The question addressed here is what share of S replaced by Te gives Cu3SbS4 (I-42m) a lattice parameter a of 7.66 Å, to within 0.05 Å. Each step is a calculation with PET-OMat-S, carried out in UPET. The available settings are limited to 0, 25, 50, 75 and 100 %.

Run 1 is at 25 % and gives 7.88 Å. Being too high, the first result leaves the direction open. A second run at 50 % returns 8.18 Å. Drawing a straight line through the last two results puts the target near 7 %. At 0 %, the nearest setting available, the value is 7.67 Å. As this is close enough to the target of 7.66 Å, no further runs were needed.